The question is at which strain along [100] under uniaxial stress the volume per atom of Al2CoRh (P4/mmm) reaches 12.77 Å³, within 0.01 Å³. I approached it with MACE-MPA-0 calculations in MACE 0.3.16. It should be said that the calculations are restricted to -1.5, -0.75, 0, +0.75 and +1.5 %.

At 0 %, the calculation gives 12.67 Å³. At this point the result is too low. It is known that stretching a crystal usually gives it more volume, so the search moves to +1.5 %. This gives 12.77 Å³. That is close enough to the target of 12.77 Å³, and the search concludes after two runs.